## Locating a wanted formation energy among crystals that contain molybdenum

Calculations with r2SCAN in the unnamed code are used to search 12 crystals that contain molybdenum for one whose formation energy comes to -0.1768 eV/atom, allowing a deviation of 0.0200 eV/atom, with one candidate calculated at a time. For all candidates the mean atomic mass is known in advance, as the following table shows.

| candidate | structure | mean atomic mass (u) |
|---|---|---|
| Al3Mo | I4/mmm | 44.22 |
| Ti2TaMoSi4 | Pmm2 | 60.62 |
| Ti2Mo3 | R-3m | 76.72 |
| NbMoSi4 | P4/mmm | 50.20 |
| PtMo3 | Pm-3n | 120.73 |
| W2MoSi4Ge2 | Fmm2 | 80.14 |
| W2MoSi6 | C222 | 70.24 |
| WMoC2 | P-6m2 | 75.95 |
| WMo2 | P-3m1 | 125.25 |
| TaMoC2 | P-3m1 | 75.23 |
| Ti3Mo3Si4 | Amm2 | 54.38 |
| MoTeS | R3m | 85.20 |

Previous results for crystals that contain molybdenum suggest a common trend: where the mean atomic mass is higher, the formation energy is mostly higher as well, and the search draws on this.

The search opens with Ti3Mo3Si4, for which the formation energy comes to -0.6304 eV/atom.

With the value too low, the next choice is PtMo3, which has a higher mean atomic mass of 120.73 u and gives -0.0999 eV/atom.

The result lies above the target, so the next candidate should have a lower mean atomic mass. This is MoTeS, whose mean atomic mass is 85.20 u, and it yields -0.5929 eV/atom.

Across the three runs carried out, no crystal met the requirement. The guiding rule and the values already obtained indicate that the desired mean atomic mass should lie between 85.20 u and 120.73 u, and because none of the untried candidates falls inside these bounds, the search was brought to an end. The nearest value was found for PtMo3, namely -0.0999 eV/atom.